Among 11 crystals that contain tantalum, we look for one with a density of states near the Fermi level of 0.327 states/eV per atom, to within 0.030 states/eV per atom. Candidates are calculated one after another with PBEsol in the unnamed code. The mean atomic mass of each candidate is already known and is listed below.

| candidate | mean atomic mass (u) |
|---|---|
| Hf2TiTaSi4 (Pmm2) | 87.3 |
| TaRu3 (Cu3Au type) | 121.0 |
| TaW2Mo3 (P4/mmm) | 139.4 |
| TiTaRu2 (Heusler) | 107.7 |
| Ta3Pb (Pm-3n) | 187.5 |
| TaSi (NiAs type) | 104.5 |
| TiTaAlC (P-6m2) | 67.0 |
| ZrTa3C4 (Cmmm) | 85.3 |
| Ba2TiTaO6 (Fm-3m) | 59.9 |
| TaNbC2 (P-4m2) | 74.5 |
| TiTaSi2 (R-3m) | 71.2 |

Earlier results hold a useful trend for crystals that contain tantalum. Their densities of states near the Fermi level mostly rise with their mean atomic masses, so a higher mean atomic mass points to a higher density of states near the Fermi level, and this guides the choice. Starting with TiTaSi2, the density of states near the Fermi level comes out as 0.603 states/eV per atom. Above the target: the next choice is Ba2TiTaO6, with a lower mean atomic mass of 59.9 u, giving 0.215 states/eV per atom. A straight line through the last two results puts the target at a mean atomic mass of about 63.2 u. Of the remaining candidates, TiTaAlC comes nearest, at 67.0 u, and gives 0.346 states/eV per atom. Its value matches the target of 0.327 states/eV per atom within the tolerance, so this is the crystal we were looking for.